I had 9 crystals of space group I4/mmm that contain oxygen and wanted one with a volume per atom of 12.474 Å³, give or take 0.100 Å³. Using PBEsol in Quantum ESPRESSO, I calculated the volume per atom for one candidate after another.

For every candidate, the mean atomic mass is already known:

<table>
<tr><th>candidate</th><th>mean atomic mass (u)</th></tr>
<tr><td>CaLa2Cu2O6</td><td>49</td></tr>
<tr><td>Na2PbO2</td><td>57</td></tr>
<tr><td>BaZrNbPbO6</td><td>62</td></tr>
<tr><td>BaLa2Cu2O6</td><td>58</td></tr>
<tr><td>Zr2TiO6</td><td>36</td></tr>
<tr><td>SrLa2Cu2O6</td><td>54</td></tr>
<tr><td>Ta2PbBi2O9</td><td>81</td></tr>
<tr><td>Ba3Bi2O6</td><td>84</td></tr>
<tr><td>Zr2Pb3O7</td><td>76</td></tr>
</table>

Earlier results offer a useful hint for crystals of space group I4/mmm that contain oxygen. Those with a higher mean atomic mass mostly also have a larger volume per atom, so I chose with that in mind. I started with Zr2TiO6, which gives 10.283 Å³. That is too low, so next comes a crystal with a higher mean atomic mass: CaLa2Cu2O6, with 49 u. It gives 12.524 Å³. This is the crystal I was looking for, and the search ends after two runs.